Looking through crystals that contain sodium for a suitable transverse speed of sound

The task is to find which of 13 crystals that contain sodium comes to a transverse speed of sound of 2.21 km/s, allowing 0.07 km/s. The candidates are calculated with PBEsol in the unnamed code, one at a time.

Earlier calculations give the mean nearest-neighbour distance for every candidate, as shown in the following table.

```
candidate              mean nearest-neighbour distance (Å)
Na2Al2SeS3 (C2)                                      2.399
NaMgF3 (Pnma)                                        2.048
NaTaO3 (R3c)                                         2.039
Na2La2Si3O10 (I4/mmm)                                1.896
NaLaSn2O6 (P4/mmm)                                   2.174
Na2Mg2SbP (Cm)                                       2.708
Na3Y3Se2S4 (P-1)                                     2.774
Na2Zn (I4/mcm)                                       2.933
NaZnP (P4/nmm)                                       2.638
NaIn3Ag2S6 (C2/m)                                    2.625
NaSbSe2 (R-3m)                                       2.906
Ba3Na3BiP2 (P-6)                                     3.156
Na3Y3Se5S (Cm)                                       2.835
```

Among crystals that contain sodium, the transverse speed of sound has mostly been found to decrease as the mean nearest-neighbour distance becomes larger in earlier results, so this helped decide which candidate to try next. The first calculation is for Ba3Na3BiP2 and gives 2.09 km/s. This is too low, so the next candidate has a smaller mean nearest-neighbour distance: Na2Zn, with 2.933 Å. It gives 2.04 km/s. The result for Na2Zn does not follow the rule of thumb and lies further from the target. This means that other things besides the mean nearest-neighbour distance play a part, and the search goes on. Since the result is below the target, a crystal with a smaller mean nearest-neighbour distance is chosen next. This is Na3Y3Se5S, whose mean nearest-neighbour distance is 2.835 Å, and it gives 2.51 km/s. A linear estimate points to a mean nearest-neighbour distance of about 2.898 Å. Among the remaining crystals, NaSbSe2 is closest (2.906 Å). For it, 2.16 km/s is found. With this value inside the tolerance, this crystal is the one that was looked for.